# Formation energy across crystals of space group Cmmm: locating a target value

The search covers 14 crystals of space group Cmmm, looking for a formation energy of -0.946 eV/atom with a tolerance of 0.090 eV/atom. Each candidate is calculated separately with PBE in Quantum ESPRESSO. The following table collects the mean nearest-neighbour distance of each candidate from earlier calculations.

| candidate | mean nearest-neighbour distance (Å) |
|---|---|
| Nb8N5 | 2.176 |
| Ba3ZrTi2O9 | 2.174 |
| HfVSi2 | 2.550 |
| ZrVSi2 | 2.556 |
| NbIrW2O8 | 1.989 |
| NbInO4 | 2.018 |
| Zr4ZnAg | 2.989 |
| NbWO4 | 2.010 |
| TiVSi2 | 2.522 |
| TaAg | 2.760 |
| Sc2GaInN4 | 2.207 |
| Ta5WC6 | 2.222 |
| GaHgO2 | 1.996 |
| Al3Ag | 2.859 |

Among crystals of space group Cmmm, a larger mean nearest-neighbour distance mostly goes with a higher formation energy, according to earlier results. The search uses this trend to pick the next candidate.

Calculation starts with NbWO4, whose formation energy comes out at -2.156 eV/atom.

The next candidate, HfVSi2, has a larger mean nearest-neighbour distance of 2.550 Å, chosen because the last result was too low. Its result is -0.304 eV/atom.

The value is too high, which points to a smaller mean nearest-neighbour distance. The next candidate, Ta5WC6 at 2.222 Å, gives -0.520 eV/atom.

With the result above the target, the search moves to a smaller mean nearest-neighbour distance and takes Ba3ZrTi2O9 (2.174 Å), which gives -3.146 eV/atom.

A value that is too low calls for a larger mean nearest-neighbour distance, so Sc2GaInN4, whose mean nearest-neighbour distance is 2.207 Å, is calculated next, giving -0.811 eV/atom.

The next candidate, Nb8N5, has a smaller mean nearest-neighbour distance of 2.176 Å, chosen because the last result was too high. Its result is -0.929 eV/atom.

This crystal meets the target of -0.946 eV/atom, so the search ends after six runs.